Here we're looking for the biaxial strain in the (010) plane that gives WMo (Cmmm) a strain normal to the plane of 1.28 %, within 0.10 %. The calculations are done with LAK in VASP. We can only run it at -1.5, -0.75, +0.75 and +1.5 %, so those are the settings to pick from.

At +1.5 %, the result is −1.26 %. We know that a crystal that is stretched in a plane usually gets thinner across it. With the current value too low, the sensible next step is +0.75 %, and that gives −0.62 %. If you draw a straight line through the last two points, it reaches the target near −1.48 %. So we go to −1.5 %, the closest available, and get 1.24 %. This is close enough to 1.28 %, within the tolerance, so the search is done after three runs.